For GeS (single layer), the biaxial strain in its plane is varied until the mean nearest-neighbour distance equals 2.437 Å within 0.001 Å. Each run uses PBE in CP2K 2026.2. The available settings are restricted to -2, -1, 0, +1 and +2 %.

At 0 %, the first calculation yields 2.440 Å. Too high. A second run at +2 % is needed to see which way the value moves. It gives 2.434 Å.

A straight line through the last two runs reaches the target at about +1.0 %. The nearest available setting is +1 %, which gives 2.437 Å. With this result inside the tolerance of the target, the search is complete.